Which of 13 crystals that contain oxygen comes to a Debye temperature of 485 K, within 10 K? Calculations with HSE06 in the unnamed plane-wave code, made one candidate at a time, answer this. The mean atomic mass of each candidate is already known and is listed below.

```
candidate           mean atomic mass (u)
InSb2BrO4 (P4/mmm)                  62.8
BaCa3Sb2O (I4mm)                    73.9
Sr2MnO3 (Immm)                      46.4
Ca2AuBrO2 (R-3m)                    64.8
BaSr3CaO5 (Cm)                      52.0
TiO2 (Fd-3m)                        26.6
PNO (I2_12_12_1)                    20.3
Cd2SeO (P-4m2)                      79.9
CaHgO2 (R-3m)                       68.2
NbO2 (C2/m)                         41.6
SrMnWO6 (P312)                      46.9
ScAuO2 (R-3m)                       68.5
La4TeSO4 (Cmmm)                     77.9
```

For crystals that contain oxygen, earlier results indicate that the Debye temperature is mostly lower where the mean atomic mass is higher. I chose the candidates accordingly. I began with La4TeSO4, which gave 260 K. To bring the value up, I chose Sr2MnO3, whose mean atomic mass is lower at 46.4 u. Its result was 468 K. A straight line through the last two results put the target at a mean atomic mass of about 43.8 u. Of the remaining candidates, NbO2 came nearest (41.6 u) and gave 491 K. With this result inside the tolerance, this crystal is the one sought, found after three runs.